**Memo: biaxial strain in the (100) plane needed to reach a target volume per atom for ZnAl4Pd (I422)**

Question: at which biaxial strain in the (100) plane does the volume per atom of ZnAl4Pd (I422) reach 16.054 Å³, within 0.030 Å³? Calculations with PBE in GPAW are used to answer it. Runs are available only at -1.2, 0, +1.2 and +2.4 %.

At 0 %, the starting point, the result is 16.276 Å³.

So far the value is too high, and stretching a crystal usually gives it more volume. On that basis −1.2 % is next. Outcome: 16.052 Å³. This lies within tolerance of the target of 16.054 Å³, and the search ends after two runs.